Task: find the biaxial strain in the (0001) plane at which NiPtTe2 (R3m) has a mean nearest-neighbour distance of 2.564 Å, give or take 0.001 Å. Each run uses PBE+D3(BJ) in GPAW 26.7.0. Bear in mind that the runs are limited to 0, +0.75, +1.5 and +2.25 %.

The first run is at 0 %. It gives 2.539 Å.

So far the value is too low. Since stretching a crystal usually moves its atoms apart, the search moves to +1.5 %. The result is 2.555 Å.

A linear estimate from the last two points puts the target near +2.34 %. We run at +2.25 %, the closest setting on offer, and get 2.564 Å.

This is within the tolerance, so the search ends.